Which of 12 films with (001) faces has an ionisation energy of 6.49 eV, within 0.10 eV? We calculate the ionisation energy for one candidate at a time, using PBE in Quantum ESPRESSO. The table below lists the band gap of each candidate. These values come from earlier calculations.

| candidate | crystal structure | film | band gap (eV) |
|---|---|---|---|
| CaWO4(001) | I4_1/a | 11.5 Å | 4.0 |
| SnSe(001) | rock salt | 6.0 Å | 0.7 |
| Ti3Se2O4(001) | – | 7 Å, Se at the surface | 0.6 |
| LaLuO3(001) | Pnma | 11.6 Å | 3.1 |
| CaZnF4(001) | I4_1/a | 8.4 Å | 5.0 |
| Lu2Sc2SO5(001) | – | 12 Å, S at the surface | 1.7 |
| SnTe(001) | rock salt | 19.2 Å | 0.4 |
| HfTiO4(001) | C2/m | 13.1 Å | 3.2 |
| NaBiO2(001) | C2/c | 7.2 Å | 1.4 |
| ScTaO4(001) | P2/c | 5.2 Å | 3.0 |
| YVO4(001) | I4_1/a | 8.5 Å | 2.7 |
| AgReO4(001) | I4_1/a | 8.7 Å | 2.4 |

The choice was guided by earlier results for films with (001) faces. In that group, those with a larger band gap mostly have a higher ionisation energy.

1. The search begins with AgReO4(001). Its ionisation energy is 7.50 eV.
2. The value is too high, so the next crystal needs a smaller band gap. We try NaBiO2(001) (1.4 eV) and get 4.37 eV.
3. Fitting a straight line to the last two results, we expect the target at a band gap of about 2.1 eV. The best match left is Lu2Sc2SO5(001), with 1.7 eV. This gives 5.84 eV.

After three runs, the search did not find the wanted crystal. Its band gap should lie between 1.7 eV and 2.4 eV, given the search rule and the results so far. We have no untried candidate with a band gap in that range. Of the crystals we tried, Lu2Sc2SO5(001) came closest, with 5.84 eV.